The aim is to find, among 11 crystals that contain carbon, one with an elastic constant C33 of 429 GPa, within 10 GPa. Candidates are calculated one after the other with PET-OMat-S in UPET.

From earlier calculations, the volume per atom is known for each candidate. The values are:

```
candidate   structure  volume per atom (Å³)
Mn6ZnGeC2      P4/mmm                 11.09
TaSi2SnC2        P3m1                 14.43
VAlC2            R-3m                  9.27
Nb3Al4C6         R-3m                 11.46
Ta2NbCN2        P-6m2                 11.19
NbAlC2         P4/mmm                 10.75
Hf3Al2W3C4       P3m1                 13.57
Hf2CrCN2         P3m1                 10.97
Ti2VC2N          I4mm                  9.62
NbMnC           I-4m2                 12.61
VSbC2          P6_3mc                 14.32
```

Previous results on crystals that contain carbon indicate that the elastic constant C33 is mostly lower when the volume per atom is larger. This trend directs the search.

Run 1: Mn6ZnGeC2, with an elastic constant C33 of 262 GPa. Since the value is below the target, the search moves to a smaller volume per atom. VAlC2, at 9.27 Å³, yields 446 GPa. A straight line through the last two results puts the target at a volume per atom of about 9.44 Å³. Of the remaining candidates, Ti2VC2N comes nearest (9.62 Å³) and gives 510 GPa. Ti2VC2N moved the value away from the target. The volume per atom is therefore not the only factor, and the search continues. Since the value is above the target, the search moves to a larger volume per atom. NbAlC2, at 10.75 Å³, yields 429 GPa. This crystal is the one sought, and the search stops after four runs.